Calculations with PET-OMat-S in UPET are performed on one candidate at a time to find which of 13 crystals that contain barium has a maximum zone-centre phonon frequency without LO shift of 134.83 cm⁻¹, within 20.00 cm⁻¹.

Earlier calculations provide the bulk modulus for each candidate, as summarized below.

\begin{tabular}{lrr}
\hline
candidate & structure & bulk modulus (GPa) \\
\hline
Ba2PBr & R-3m & 25.0 \\
Ba2TiSnO6 & Fm-3m & 145.2 \\
BaNi2AsP & I4mm & 68.0 \\
K3BaSe2I & P4/mmm & 18.7 \\
BaYSiH & P-6m2 & 41.9 \\
Ba3CaMn4O12 & P-3m1 & 110.6 \\
BaHfBiSb & R3m & 46.5 \\
Ba2TaSbO6 & P4/mmm & 118.8 \\
Ba2NaLiSb2 & P-62m & 27.6 \\
Ba3Sr3Zn2N6 & P-6 & 48.7 \\
BaCuGe3 & I4mm & 58.4 \\
CsBaI3 & cubic perovskite & 10.8 \\
BaTiH2S2 & Pmm2 & 73.6 \\
\hline
\end{tabular}

The choice of candidates was guided by earlier results for crystals that contain barium, according to which those with a higher bulk modulus mostly show a higher maximum zone-centre phonon frequency without LO shift.

For BaCuGe3, the first crystal calculated, the maximum zone-centre phonon frequency without LO shift comes out as 193.58 cm⁻¹. This result is too high, so a crystal with a lower bulk modulus is taken next: Ba3Sr3Zn2N6, with a bulk modulus of 48.7 GPa. It gives 444.43 cm⁻¹. Against the expected trend, Ba3Sr3Zn2N6 gives a value further from the target. Evidently the bulk modulus is not the sole factor, and further candidates are examined. To lower the result, a crystal with a lower bulk modulus is selected: K3BaSe2I (18.7 GPa). Its calculation yields 141.64 cm⁻¹. This crystal meets the target within the tolerance and is thus the one being looked for.